This experiment searches 8 films that contain silicon for a density of states near the Fermi level of 0.7 states/eV per atom, with a tolerance of 0.1 states/eV per atom. The density of states near the Fermi level of each candidate is obtained separately with PBEsol in GPAW.

Earlier calculations give the following values of mean nearest-neighbour distance for the candidates.

```
candidate,crystal structure,film,mean nearest-neighbour distance (Å)
CeRu2Si2(100),I4/mmm,4.2 Å,2.401
Si3Ge4C(11-20),P3m1,9.4 Å,2.214
WSiGe(100),P4/nmm,6.5 Å,2.565
Zr2Si(101),I4/mcm,8.2 Å,2.709
NiRuSiGe(001),P2_1,13.9 Å,2.363
NiSi(100),Pnma,10.3 Å,2.266
MoSi2C3(010),Imm2,4.8 Å,1.821
FeSiGe(010),Ima2,11.4 Å,2.370
```

For films that contain silicon, previous results show that the density of states near the Fermi level is mostly higher where the mean nearest-neighbour distance is larger. The next candidate is chosen with this in mind. The first candidate is MoSi2C3(010), and its density of states near the Fermi level comes out at 0.2 states/eV per atom. This is too low, so a crystal with a larger mean nearest-neighbour distance is taken next: FeSiGe(010), with 2.370 Å. It gives 0.5 states/eV per atom. Since the value lies below the target, WSiGe(100) is chosen for its larger mean nearest-neighbour distance of 2.565 Å. Its result is 0.7 states/eV per atom. This crystal meets the target of 0.7 states/eV per atom, which concludes the search after three runs.